**Which biaxial strain in the (001) plane gives the wanted volume per atom for HfGe3O8 (Cmmm)**

At which biaxial strain in the (001) plane does the volume per atom of HfGe3O8 (Cmmm) equal 9.644 Å³, within 0.020 Å³? Calculations with r2SCAN in VASP 6.6.1 settle it. The search is limited to -3.6, -2.4, -1.2 and 0 %. Runs cannot be made at any other setting.

First run: at 0 %, the value is 10.122 Å³. The value so far is too high. It is known that stretching a crystal usually gives it more volume. The next setting is therefore −2.4 %. It gives 9.805 Å³. The last two runs define a straight line. It meets the target near −3.6 %. The run is made at −3.6 %, the nearest setting, and gives 9.657 Å³. The target is met. The search ends here, after three runs.